Searching crystals that contain silicon for a target density

Search among 12 crystals that contain silicon for a density of 7.27 g/cm³ within 0.20 g/cm³, calculating one candidate at a time with r2SCAN+rVV10 in VASP. Candidates and their known mean atomic mass:

```
candidate,structure,mean atomic mass (u)
NbRuSi,half-Heusler,74
TiPt3Si4,Pm,93
NiSi,Pmmn,43
ZrSi3GeSnN8,Pm,34
SiGe2SnO8,Immm,35
Si2CO2,I-4m2,20
BeAu2SiC2,P-6m2,76
Al2Si2TeS,P2/m,45
ZrSi4Ge2C3,Imm2,38
Si5Ge2C,P-42m,37
SiPbTeC,R3m,94
Nb3Si,Pm-3n,77
```

For crystals that contain silicon, earlier results link a higher mean atomic mass mostly to a higher density, which guides the next choice. First candidate: BeAu2SiC2, density 9.39 g/cm³. The result is too high, so Al2Si2TeS follows, its mean atomic mass lower at 45 u. Result 3.06 g/cm³. By a straight line through the last two points, the target lies near 66 u in mean atomic mass. NbRuSi (74 u) is nearest and gives 7.26 g/cm³. This crystal meets the target of 7.27 g/cm³ within tolerance. Search ends.